For Sr2TiMnO6 (Fm-3m), the shear strain between [001] and [110] is to be found at which the mean nearest-neighbour distance equals 2.0757 Å to within 0.0005 Å. The question is answered by calculations with MACE-MPA-0+D3(BJ), using MACE 0.3.16. No settings other than 0, +1.8, +3.6 and +5.4 % were considered in the calculations.

The first run, at 0 %, gives 2.0828 Å. A value that was too high was obtained in the first run, which used one of the two extreme settings. The remaining candidates all lay on one side, and +1.8 % was taken next. The result was 2.0791 Å. The target is estimated at about +3.5 % by a straight line through the two latest runs. The nearest setting that can be used is +3.6 %, and it gives 2.0756 Å. This value lies within the tolerance, so the search was concluded after three runs.